The biaxial strain in the (111) plane giving BAs (zinc blende) a lattice thermal conductivity at 300 K of 728.59 W/(m K) (within 0.90 W/(m K)) is sought. Each run uses PET-OMAD-S in UPET. Runs are available only at -2.4, -1.2, 0, +1.2 and +2.4 %.

Run 1, at 0 %: 726.55 W/(m K). Below target, direction unknown from one point. Second run at +1.2 % gives 730.94 W/(m K). Between 0 % and +1.2 %, which are neighbours among the available settings, the result passes 728.59 W/(m K), but neither run is within tolerance. Best available: 0 %, 726.55 W/(m K). Estimated crossing by linear interpolation: about +0.6 %.